We want to find the strain along [001] under uniaxial stress at which CaF2 (fluorite) has a minimum direct gap of 8.254 eV, give or take 0.005 eV. To get there, we run r2SCAN in GPAW 26.7.0. Keep in mind that the choices are 0, +0.5, +1 and +1.5 %. We can't do a run at any other setting.

Starting at 0 %, we get 8.319 eV.
Here the first run already used the outermost setting and landed too high. With only one side left to try, we take +1 %, and the result is 8.253 eV.
That's within the tolerance of the target, so we can stop here.
To hit 8.254 eV exactly, interpolation between the runs suggests about +0.985 %.